### Searching arsenic-doped crystals for a target change in volume per atom

One at a time, 12 arsenic-doped crystals are calculated with r2SCAN in VASP 6.6.1 until one reaches a change in volume per atom of 1.276 %, within 0.200 %. Earlier calculations give the distance to the site's neighbours of each candidate:

| candidate | crystal structure | defect | mean distance to neighbours (Å) |
|---|---|---|---|
| ZnCd2HgTe4 | P3m1 | As-doped, cell of 32 atoms | 2.539 |
| CdSn2Te2Se | P3m1 | As-doped, cell of 24 atoms | 2.894 |
| Pd | fcc | As-doped, cell of 27 atoms | 2.751 |
| MgS | rock salt | As-doped, cell of 54 atoms | 2.661 |
| MoSi4C5 | P3m1 | As-doped, cell of 40 atoms | 2.394 |
| Si3GeC2 | I-4m2 | As-doped, cell of 30 atoms | 2.305 |
| HfIrRu2O8 | Immm | As-doped, cell of 24 atoms | 2.355 |
| Si6Ge3Sn | Imm2 | As-doped, cell of 30 atoms | 2.460 |
| CoNi2Si6 | I4/mmm | As-doped, cell of 36 atoms | 2.362 |
| Si3Ge5Sn2 | R3m | As-doped, cell of 30 atoms | 2.573 |
| Zn2TeSe | R3m | As-doped, cell of 28 atoms | 2.397 |
| Cd2TeSe | R3m | As-doped, cell of 28 atoms | 2.589 |

Within arsenic-doped crystals, earlier results indicate that the change in volume per atom is mostly smaller where the distance to the site's neighbours is larger. This guides which candidate comes next. The first run, on As-doped Si3Ge5Sn2, yields 0.843 %. The value falls short of the target, which points to a smaller distance to the site's neighbours. As-doped Si6Ge3Sn, with 2.460 Å, gives 0.223 %. Against the rule of thumb, As-doped Si6Ge3Sn lands further from the target. The distance to the site's neighbours alone does not decide the outcome, and the search continues. A smaller distance to the site's neighbours should raise the result, so As-doped CoNi2Si6 (2.362 Å) follows and gives 1.333 %. With this result, the crystal sought is found after three runs.